We seek the biaxial strain in its plane at which the band gap of MnBr2 (single layer) reaches 1.626 eV within 0.005 eV, using calculations with PBE in the unnamed code. Calculations are available only at 0, +0.5, +1 and +1.5 %.

At 0 %, the first run yields 1.592 eV. The first run used an extreme setting and gave a value below the target, so only settings on one side remain. The next is +1 %, which gives 1.655 eV.

From a straight line through the last two results, the target lies at about +0.54 %. We run at +0.5 %, the nearest setting available, and obtain 1.624 eV. This is within tolerance of the target, and the search ends.

For reference, the complete sequence of runs is tabulated below.

```
strain (%)  band gap (eV)
0                   1.592
1                   1.655
0.5                 1.624
```